The question considered is which isotropic strain brings the pressure of W (bcc) to 8 GPa, with a tolerance of 1 GPa. It is answered by PBE calculations in the unnamed plane-wave code. The search is restricted to the computed settings, namely -3, -2.5, -2, -1.5, -1, -0.5, +0.5, +1, +1.5, +2, +2.5 and +3 %.

The run at -1.5 %, the first of the series, gives 15 GPa.

As compressing the lattice raises the pressure, and the value obtained so far was too high, the search continued with +2 %. The result was -16 GPa.

From the last two points, a linear estimate puts the target at roughly -0.71 %. The nearest setting is -0.5 %, where the result is 5 GPa.

A straight line through the last two runs reaches the target at about -0.86 %. The nearest available setting is -1 %, which gives 10 GPa.

Between the adjacent settings -1 % and -0.5 % the result passes 8 GPa, but neither setting gives a value within the tolerance. The best available is -1 %, which gives 10 GPa. Interpolating linearly between the two suggests that the target would be reached near -0.80 %.

The runs described above are listed in the table below in the order in which they were carried out.

| strain (%) | pressure (GPa) |
|---|---|
| -1.5 | 15 |
| 2 | -16 |
| -0.5 | 5 |
| -1 | 10 |